Which of 10 crystals that contain germanium has an effective electron mass of 0.33 mₑ, within 0.03 mₑ? We calculated the effective electron mass with PBEsol in VASP, one candidate at a time.

The candidates and their band gap, taken from earlier calculations, are given below.

| candidate | structure | band gap (eV) |
|---|---|---|
| Sc2TaNbGe4O16 | C2 | 2.982 |
| BaAg2GeSeS3 | Cm | 0.322 |
| HfGeO4 | Amm2 | 4.470 |
| Na2SrGeS4 | I-42m | 2.465 |
| SiGe2Sn3N8 | C2 | 0.767 |
| Be2GeSnAs4 | I-4 | 0.551 |
| HfSiGe2O8 | C2/m | 2.354 |
| Ge3PbS4 | Cm | 0.463 |
| NbCoGe | half-Heusler | 1.085 |
| ZrSiGeSnO8 | P1 | 3.238 |

We guided the choice by a trend seen in earlier results for crystals that contain germanium. Those with a larger band gap mostly show a larger effective electron mass.

The first calculation, for Na2SrGeS4, gives 0.51 mₑ. To lower the result, we chose HfSiGe2O8, whose band gap is smaller (2.354 eV). This gives 0.35 mₑ. This crystal meets the target of 0.33 mₑ, and the search ends.